### Finding the biaxial strain in the (001) plane that gives Zn4HgTeSe4 (Imm2) a desired band gap

The question here is at which biaxial strain in the (001) plane the band gap of Zn4HgTeSe4 (Imm2) reaches 0.834 eV, within 0.005 eV. Calculations with r2SCAN in VASP are used to answer it. The geometries used here come from an earlier relaxation with PBE. Calculations are available only at the following settings: -2.4, -1.2, 0, +1.2 and +2.4 %.

The search opens with a run at +1.2 %, which gives 0.822 eV. The value is too low, and the direction to move is not yet known, so a second run follows at +2.4 %. It yields 0.835 eV. That is close enough to the target of 0.834 eV, and the search stops.